Target: an electron affinity of 4.20 eV, within 0.09 eV, for one of 12 films with (11-20) faces. Calculations are done one at a time with LAK in VASP 6.6.1. Before these calculations, all structures had been relaxed using PBEsol.

Each candidate already has a calculated band gap. These are:

```json
[
  {"candidate": "MgCdSeS(11-20)", "crystal structure": "R3m", "film": "8.3 Å", "band gap (eV)": 2.937},
  {"candidate": "B3BiSbAs(11-20)", "crystal structure": "P3m1", "film": "7.3 Å", "band gap (eV)": 0.508},
  {"candidate": "Be3Si3SbP5(11-20)", "crystal structure": "–", "film": "11 Å, Sb at the surface", "band gap (eV)": 0.582},
  {"candidate": "InAgO2(11-20)", "crystal structure": "R-3m", "film": "8.2 Å", "band gap (eV)": 0.879},
  {"candidate": "BeSiP2(11-20)", "crystal structure": "–", "film": "11 Å, P at the surface", "band gap (eV)": 0.550},
  {"candidate": "Mg2TeS(11-20)", "crystal structure": "–", "film": "9 Å, S at the surface", "band gap (eV)": 3.549},
  {"candidate": "ScN(11-20)", "crystal structure": "P6_3/mmc", "film": "5.5 Å", "band gap (eV)": 1.179},
  {"candidate": "AlN(11-20)", "crystal structure": "wurtzite", "film": "9.3 Å", "band gap (eV)": 3.553},
  {"candidate": "ZnHg4Se5(11-20)", "crystal structure": "R3m", "film": "8.5 Å", "band gap (eV)": 1.113},
  {"candidate": "MgCd4Te2Se3(11-20)", "crystal structure": "R3m", "film": "6.6 Å", "band gap (eV)": 2.110},
  {"candidate": "Ca2HN(11-20)", "crystal structure": "P-3m1", "film": "10.4 Å", "band gap (eV)": 0.850},
  {"candidate": "NaBiS2(11-20)", "crystal structure": "–", "film": "8 Å, Bi at the surface", "band gap (eV)": 2.210}
]
```

For films with (11-20) faces, earlier results link a larger band gap with a smaller electron affinity in most cases. Candidates are picked with this in mind.

First candidate: AlN(11-20), with an electron affinity of 2.57 eV. To bring the value up, MgCd4Te2Se3(11-20) is chosen (band gap 2.110 eV, smaller). Result: 3.63 eV. On a linear estimate, the required band gap is about 1.334 eV. The nearest remaining crystal, ScN(11-20) with 1.179 eV, gives 2.22 eV. The rule of thumb fails for ScN(11-20): its result lies further off. The band gap is only a rough guide. To bring the value up, B3BiSbAs(11-20) is chosen (band gap 0.508 eV, smaller). Result: 4.24 eV. Match found. The search ends with this crystal.